For Sc2Ge2Te5 (P-3m1), the task is to find the pressure at which the mean nearest-neighbour distance equals 2.901 Å to within 0.006 Å. The runs below are rev-vdW-DF2 calculations done in VASP. You may choose only among 0, 2, 4, 6 and 8 GPa, since no other settings can be run.

A first calculation at 6 GPa yields 2.839 Å. At this point the value is too low. It is known that pressure usually brings the atoms closer together, so the search moves to 4 GPa. The result there is 2.861 Å. A straight line through the last two runs reaches the target at about 0.4 GPa. The nearest available setting is 0 GPa, which gives 2.916 Å. If we draw a straight line through the last two results, it meets the target at roughly 1.1 GPa. We use the closest setting, 2 GPa, and obtain 2.887 Å. Since 0 GPa and 2 GPa are neighbours and their results bracket 2.901 Å without either being close enough, no setting satisfies the tolerance. We report 2 GPa as the closest, with 2.887 Å, and note that linear interpolation gives about 1.0 GPa for the target.